### Adjusting the share of S replaced by Te to obtain a target volume per atom for ZrHf3Se3S5 (Cm)

We searched for the share of S replaced by Te that brought the volume per atom of ZrHf3Se3S5 (Cm) to 23.474 Å³, within 0.300 Å³, using r2SCAN+D3(BJ) calculations performed with the unnamed code. The grid of settings comprised 0, 20, 60, 80 and 100 % only.

A first calculation was made at 20 % and gave 24.813 Å³. As the first result lay above the target and its dependence on the setting was not yet known, the next run was made at 60 %. This gave 26.921 Å³. The last step had moved in the wrong direction, so the next run was made on the other side, at 0 %. It gave 23.621 Å³. This agreed with the target of 23.474 Å³ within the tolerance, and no more runs were needed after three runs.

For reference, the runs were collected in the table below, arranged in the sequence in which they were made.

```
share replaced (%)  volume per atom (Å³)
20                                24.813
60                                26.921
0                                 23.621
```